Looking among crystals that contain calcium for a given minimum direct gap

Question: which of the 15 crystals that contain calcium has a minimum direct gap of 1.293 eV, within 0.200 eV? I calculate the minimum direct gap with LDA in GPAW, one candidate at a time. Structure relaxation was done earlier, with PBE.

The mean atomic mass is already known for every candidate:

\begin{tabular}{lrr}
\hline
candidate & structure & mean atomic mass (u) \\
\hline
Ca2Zn2SeS3 & P3m1 & 48 \\
CaLiGaF6 & P-31c & 26 \\
CaZr2SnO6 & P4/mmm & 44 \\
SrCaZr2O6 & Amm2 & 41 \\
Ca2PF & R-3m & 33 \\
CaHgGeSe3 & P-6 & 92 \\
CaHgSnSe3 & P-6 & 99 \\
CaCu2O2 & I4\_1/amd & 40 \\
BaCaHf2O6 & P4mm & 63 \\
Ca2SbF & R-3m & 55 \\
Ca2SiCO6 & R32 & 22 \\
CsCaF3 & cubic perovskite & 46 \\
SrCaTi2O6 & I4mm & 32 \\
CaLiInF6 & P-31c & 31 \\
Ca2MgF6 & P-3m1 & 24 \\
\hline
\end{tabular}

I go by a trend from earlier results for crystals that contain calcium: the ones with a higher mean atomic mass mostly have a smaller minimum direct gap.

Run 1 is SrCaTi2O6, giving 1.963 eV. Too high, so next a crystal with a higher mean atomic mass: CaCu2O2, at 40 u. It gives 1.581 eV. A straight line through the last two results puts the target at a mean atomic mass of about 46 u. Of the candidates left, CsCaF3 is nearest (46 u), and it gives 6.596 eV. For CsCaF3 the value went the wrong way despite its mean atomic mass, so the rule of thumb does not hold every time. The search continues. Since the value is too high, I pick CaHgSnSe3, whose mean atomic mass is higher at 99 u. Result: 0.995 eV. The linear estimate from the last two results is a mean atomic mass of roughly 96 u. The closest remaining candidate is CaHgGeSe3, at 92 u. Result: 1.296 eV. It matches 1.293 eV within the tolerance, so this is the crystal I wanted.